Which of the cadmium-doped crystals that contain selenium has the change in volume per atom I am after

Goal: among 10 cadmium-doped crystals that contain selenium, one with a change in volume per atom of −1.544 %, within 0.070 %. I run r2SCAN+D3(BJ) in VASP on the candidates one after the other.

From earlier calculations I already have the distance to the site's neighbours of each candidate:

```
candidate,crystal structure,defect,mean distance to neighbours (Å)
In2TeSe,P6_3mc,"Cd-doped, cell of 32 atoms",2.705
GaSe,P6_3/mmc,"Cd-doped, cell of 32 atoms",2.582
PtSe2,CdI2 type,"Cd-doped, cell of 27 atoms",2.727
Al2TeSe,P3m1,"Cd-doped, cell of 32 atoms",2.650
BiSbTe2Se,Cm,"Cd-doped, cell of 30 atoms",3.043
BiSb3Te5Se,R3m,"Cd-doped, cell of 30 atoms",3.050
GaIn2SeS3,P3m1,"Cd-doped, cell of 28 atoms",2.702
Al4Se3S,P3m1,"Cd-doped, cell of 32 atoms",2.615
InSe,R3m,"Cd-doped, cell of 28 atoms",2.686
ScAlSe3,P3m1,"Cd-doped, cell of 35 atoms",2.621
```

From what I have seen before for cadmium-doped crystals that contain selenium, the change in volume per atom tends to fall as the distance to the site's neighbours rises. I pick candidates on that basis.

Starting with Cd-doped Al2TeSe, I get a change in volume per atom of −0.466 %. The result is above the target, so I picked Cd-doped PtSe2, with a larger distance to the site's neighbours of 2.727 Å. Result: −1.162 %. To bring the value down I chose Cd-doped BiSbTe2Se, whose distance to the site's neighbours of 3.043 Å is larger. Its result is −1.509 %. Close enough to −1.544 %. This is the one.